Goal: a longitudinal speed of sound of 5.8 km/s, within 0.2 km/s, among 14 crystals of space group P31m. One candidate per run, calculated with PBEsol in the unnamed code. Each candidate's mean nearest-neighbour distance, as obtained in earlier calculations, is given here.

```
candidate    mean nearest-neighbour distance (Å)
Si3Ge6SnPb2                               2.5121
GaIn5As6                                  2.5579
B6PN5                                     1.6115
SiGe6Sn5                                  2.5387
MgZn5Te3S3                                2.4237
ScIn5N6                                   2.1278
Cd6SeS5                                   2.5298
Si3GePb2C6                                1.9538
AlIn5N6                                   2.0425
Al3GaIn2P6                                2.3852
LiAl3Ag2Te6                               2.7340
Ga6AsN5                                   1.9912
Si3Ge2PbC6                                1.9331
Zn5CdTe6                                  2.6386
```

Earlier results for crystals of space group P31m indicate that those with a larger mean nearest-neighbour distance mostly have a lower longitudinal speed of sound, and the search uses this. Si3GePb2C6 comes first and gives 6.8 km/s. The result lies above the target, so the search moves to a larger mean nearest-neighbour distance. AlIn5N6, at 2.0425 Å, gives 5.9 km/s. The crystal therefore meets the target 5.8 km/s, which completes the search.